Target: an effective hole mass of 1.775 mₑ for TiPbO4 (Cmmm), within 0.007 mₑ. The setting varied is biaxial strain in the (001) plane, and each run is carried out with LDA in VASP. The workflow supports runs at the following settings only: -1.2, 0, +1.2 and +2.4 %.

The first run, at 0 %, gives 1.711 mₑ.

This is too low, and one run does not show which way to go, so a second run is made at +2.4 %. It gives 1.821 mₑ.

The last two runs, joined by a straight line, point to about +1.4 %. Running at the nearest available setting, +1.2 %, gives 1.771 mₑ.

The result is close enough to 1.775 mₑ, and the search stops here after three runs.

The following table records each of the runs in turn, from first to last.

```
strain (%)  hole mass (mₑ)
0                    1.711
2.4                  1.821
1.2                  1.771
```